**Search for a target volume per atom among crystals that contain sulfur**

Out of 15 crystals that contain sulfur, the search looks for one with a volume per atom of 21.38 Å³ ± 0.30 Å³. Each candidate is calculated in turn with PBEsol in VASP 6.6.1.

The mean atomic mass of each candidate is already known and is listed below.

| candidate | structure | mean atomic mass (u) |
|---|---|---|
| Bi2S2O | P4/nmm | 99.6 |
| Li2CdSiS4 | I-42m | 35.3 |
| SnS2 | CdI2 type | 60.9 |
| WS2 | R3m | 82.7 |
| BeS | P6_3/mmc | 20.5 |
| TiAg2S3 | P-3m1 | 60.0 |
| Mg2BeS3 | P-6m2 | 25.6 |
| Bi2S3 | Pnma | 102.8 |
| ZrS4 | P1 | 43.9 |
| ZnS | P6_3mc | 48.7 |
| MnS | wurtzite | 43.5 |
| PtS2 | I4_1/amd | 86.4 |
| PdS2 | CdI2 type | 56.8 |
| GaS | P6_3/mmc | 50.9 |
| MnS | rock salt | 43.5 |

For crystals that contain sulfur, earlier results indicate that mean atomic mass and volume per atom mostly rise together. Candidates with a higher mean atomic mass are therefore expected to have a larger volume per atom.

For PdS2, the first crystal calculated, the volume per atom is 16.45 Å³. Since the result is below target, Bi2S2O is chosen for its higher mean atomic mass of 99.6 u. It gives 21.43 Å³. The search therefore ends with this crystal, having required two runs in total.